## The biaxial strain in the (001) plane that gives Al5Cu6 (C2/c) a chosen volume per atom

The task is to find a biaxial strain in the (001) plane for Al5Cu6 (C2/c). At that biaxial strain in the (001) plane, the volume per atom should be 14.70 Å³, within 0.02 Å³. Calculations with EAM in LAMMPS 22 Jul 2025 answer this. The settings at which a calculation may be performed are restricted to 0, +1, +2 and +3 %.

At +2 %, the first run yields 14.58 Å³.

So far the result was too low. It is known that stretching a crystal usually gives it more volume. That pointed to +3 % as the next setting. The run gave 14.69 Å³.

This result is within the tolerance. In total the search used two runs.